For a set of 11 crystals of four elements, a candidate with a band gap of 5.1 eV, within 0.1 eV, was sought. The calculations were performed with VASP and mBJ, one candidate at a time. The atomic positions and cell parameters had been optimized with PBEsol before these calculations were performed. For each candidate, the mean atomic mass is already known and is given in the table below.

| candidate | structure | mean atomic mass (u) |
|---|---|---|
| Cs2NaFeF6 | Fm-3m | 46 |
| SiGeSn2O8 | Immm | 39 |
| KNaMgF4 | I4mm | 23 |
| ZrTiPb2O6 | Imm2 | 65 |
| ZnAlGaO4 | Imma | 32 |
| Sr2GaSbO6 | Fm-3m | 46 |
| SrZr2PbO6 | I-42m | 57 |
| Cd2GeSnO6 | R3 | 51 |
| MgZnGe2O6 | Cm | 33 |
| TaIn2SbO8 | Cm | 55 |
| Fe2TeSeS2 | Pm | 64 |

For crystals of four elements, earlier results indicate that the band gap is mostly smaller when the mean atomic mass is higher. This relation was applied in selecting the candidates.

The search was started with KNaMgF4, giving 10.7 eV. The result lay above the target. Accordingly, a candidate with a higher mean atomic mass was selected, namely TaIn2SbO8 (55 u), which gave 3.3 eV. A crystal with a lower mean atomic mass was required, since the result was too low. For Cs2NaFeF6, with 46 u, the calculation yielded 3.7 eV. The result lay below the target. Accordingly, a candidate with a lower mean atomic mass was selected, namely SiGeSn2O8 (39 u), which gave 3.3 eV. The value for SiGeSn2O8 runs against the assumed trend and lies further from the target, which shows that more than the mean atomic mass is involved. Further candidates were considered. Since the value fell short of the target, ZnAlGaO4, with a lower mean atomic mass of 32 u, was calculated next, yielding 5.1 eV. Since this result lies within the tolerance, the search was concluded with this crystal.